**Screening crystals that contain potassium by their band gap**

The target is a band gap of 7.3 eV, with a tolerance of 0.2 eV. There are 13 crystals that contain potassium to choose from. We calculate them one at a time, with PBE0 in PySCF. The crystal structures were relaxed before these calculations. This was done with another method, PBEsol. The mean atomic mass does not need to be calculated. The table below gives it for every candidate.

| candidate | mean atomic mass (u) |
|---|---|
| KF (rock salt) | 29 |
| KBr (rock salt) | 60 |
| K2AuP (Cmcm) | 77 |
| K4ICl3 (Pm-3m) | 49 |
| K4I3Cl (Pm-3m) | 72 |
| K2AuBi (Cmcm) | 121 |
| KCl (rock salt) | 37 |
| KAlTe2 (I4/mcm) | 80 |
| KI (rock salt) | 83 |
| RbKSn2O3 (R-3m) | 59 |
| K2AgI3 (P-3m1) | 94 |
| K2ICl (P4/mmm) | 60 |
| K2BiSbS4 (C2/m) | 67 |

We can use earlier results for crystals that contain potassium. In these, a higher mean atomic mass usually comes with a smaller band gap. So the mean atomic mass helps us choose. Let us begin with K4ICl3. Its band gap is 6.5 eV. This result is too low. So we pick a crystal with a lower mean atomic mass. We choose KCl, whose mean atomic mass is 37 u. It gives 7.4 eV. This crystal is the one we wanted. The search ends after two runs.